This section searches 9 crystals of the Cu3Au type that contain copper for a minimum optical phonon frequency of 185.63 cm⁻¹ within 3.00 cm⁻¹. Each candidate is calculated in turn with PBEsol in VASP 6.6.1. Previous calculations already determine the mean nearest-neighbour distance for every candidate, which the table summarises.

| candidate | mean nearest-neighbour distance (Å) |
|---|---|
| Cu3Pd | 2.59 |
| CuHg3 | 3.01 |
| NbCu3 | 2.67 |
| Cu3Sn | 2.70 |
| Cu3Pt | 2.59 |
| NiCu3 | 2.50 |
| FeCu3 | 2.53 |
| InCu3 | 2.68 |
| Cu3Ag | 2.62 |

For crystals of the Cu3Au type that contain copper, earlier results link a larger mean nearest-neighbour distance to a mostly lower minimum optical phonon frequency, and the search relies on this link. Our first calculation, for Cu3Ag, gives a minimum optical phonon frequency of 134.43 cm⁻¹. The value falls short of the target, so we move to FeCu3, whose mean nearest-neighbour distance of 2.53 Å is smaller. It gives 160.19 cm⁻¹. Since the result is too low, the next candidate has a smaller mean nearest-neighbour distance. We choose NiCu3 (2.50 Å) and obtain 184.54 cm⁻¹. This crystal meets the target of 185.63 cm⁻¹, and the search stops.